Searching crystals that contain cadmium for a given density

Candidates: 9 crystals that contain cadmium. Target density: 4.4 g/cm³, within 0.1 g/cm³. Method: PBE in VASP, one candidate at a time. Below, each candidate appears with its known mean atomic mass.

```
candidate           mean atomic mass (u)
CdAu4 (R-3m)                       180.1
Zn2CdSbP (P4mm)                     79.2
Ca2Zn2CdO5 (R3m)                    40.3
Cd2Hg2Te3Se (Pmm2)                 136.0
Cd3SnTe4 (I4/mmm)                  120.8
CdSe (P3_221)                       95.7
Cd6PbS7 (R3m)                       79.0
CdCu2SiO4 (P-3m1)                   41.4
ZnCd2S3 (P3m1)                      64.4
```

The choice is guided by earlier results for crystals that contain cadmium. There, a higher mean atomic mass usually means a higher density. First up: CdAu4, with a calculated density of 16.2 g/cm³. Too high. Ca2Zn2CdO5, with a lower mean atomic mass of 40.3 u, comes next. It yields 4.3 g/cm³. This is the crystal that was looked for. The search took two runs.